## Finding the share of Al replaced by Ga at which SrAlSiH (P3m1) reaches a chosen lattice parameter a

The aim here is to find the share of Al replaced by Ga at which the lattice parameter a of SrAlSiH (P3m1) reaches 4.166 Å, within 0.003 Å. This is done with calculations using PBEsol in VASP 6.6.1. No settings other than 0, 25, 50, 75 and 100 % can be used in the calculations.

The first run, at 50 %, gives 4.181 Å.
This is too high, and one run alone does not show which way to go, so a second run is made at 100 %. It gives 4.151 Å.
A linear estimate from the last two runs gives about 75 %. The next run is therefore made at 75 %, the nearest available setting, and gives 4.167 Å.
With this value inside the tolerance, the search is finished.